## Screening of crystals that contain arsenic for a chosen band gap

I searched 14 crystals that contain arsenic for a band gap of 5.610 eV within 0.200 eV. The band gap of each candidate was computed individually with SCAN in GPAW. I took the structures from an earlier relaxation with PBE. The following table gives the known mean atomic mass for every candidate.

| candidate | mean atomic mass (u) |
|---|---|
| GaIn2As3 (P3m1) | 87 |
| AlGa2As3 (Imm2) | 65 |
| Al3GaAs3P (Cm) | 51 |
| CaMgAsBr (Pmm2) | 55 |
| Al3As2P (I-4m2) | 44 |
| AlGaInAs3 (P3m1) | 73 |
| LiAsF6 (R-3) | 24 |
| GaInAs2 (P-4m2) | 84 |
| Al3As2P (Cm) | 44 |
| BaAs2 (P6/mmm) | 96 |
| KAsF6 (R-3) | 29 |
| AlGa2As2P (I-4m2) | 58 |
| Ga5AsP4 (R3m) | 55 |
| Al5GaInAs6P (Cm) | 57 |

Among crystals that contain arsenic, a higher mean atomic mass has mostly gone with a smaller band gap in earlier results. This guided the choice of candidates.

I began with Al3GaAs3P, which gave 1.704 eV.

This is too low, so I turned to a crystal with a lower mean atomic mass: LiAsF6, whose mean atomic mass is 24 u. It gave 5.740 eV.

Its value matches the target of 5.610 eV within the tolerance, so this is the crystal I was looking for.